### The biaxial strain in the (001) plane that gives ZrTiPb2O6 (P4mm) a chosen mean nearest-neighbour distance

For ZrTiPb2O6 (P4mm), the mean nearest-neighbour distance depends on biaxial strain in the (001) plane. The aim is a value of 2.0498 Å, within 0.0010 Å. The calculations are done with AM05 in VASP 6.6.1. The settings at which a calculation may be performed are restricted to -0.8, 0, +0.8 and +1.6 %.

The first result is 2.0637 Å. It comes from the run at +0.8 %.

So far the result was too high. It is known that stretching a crystal usually moves its atoms apart. That pointed to -0.8 % as the next setting. The run gave 2.0500 Å.

The value is close enough to the target. No further runs are needed.